To find the thickness of a film with (10-10) faces at which CdSe (wurtzite) has a minimum direct gap of 1.35 eV, within 0.03 eV, a series of PBE calculations was run in VASP 6.6.1. Runs can be performed at 3.8, 7.6, 11.4 and 15.2 Å, and at no settings in between.

A first calculation at 15.2 Å returns 1.02 eV.

The opening run sat at one end of the available settings, and the value it produced was too low. The remaining candidates all lie on one side, so 11.4 Å comes next. Its result is 1.14 eV.

Since the change was in the right direction but too small, the next calculation goes further, to 3.8 Å, and gives 1.71 eV.

With the target enclosed by the runs at 3.8 Å and 11.4 Å, the next calculation is placed at 7.6 Å, where the result is 1.34 eV.

The value is close enough to the target, and the search ends after four runs.